The task is to bring the volume per atom of Al6CuRu2 (C2/m) to 13.29 Å³, within 0.04 Å³, by changing the pressure. Each run is a PBE calculation in VASP. The available settings are 0, 2.5, 5 and 10 GPa. Runs at any other setting are not possible.

The first setting is 2.5 GPa. It gives 13.92 Å³. From physics we know that pressure lowers the volume per atom. The current value is too high, so we move to 10 GPa. The result is 13.31 Å³. The result lies within the tolerance of the target value. We stop.